The question here is at which share of In replaced by Al the volume per atom of GaIn3Se4 (I-42m) reaches 25.245 Å³, within 0.200 Å³. Calculations with PET-OMat-S in UPET answer it. Since the calculations can only be done at 0, 33.3, 66.7 and 100 %, the question really comes down to which of these settings gets closest.

A first run at 33.3 % gives 26.431 Å³. That lies above the target, and from one run there is no way to know the right direction. So I checked 100 %, and it gives 23.681 Å³. A linear estimate from the last two runs suggests 62 %. I ran the nearest available setting, 66.7 %, and got 25.350 Å³. That is within the tolerance, so the search stops here.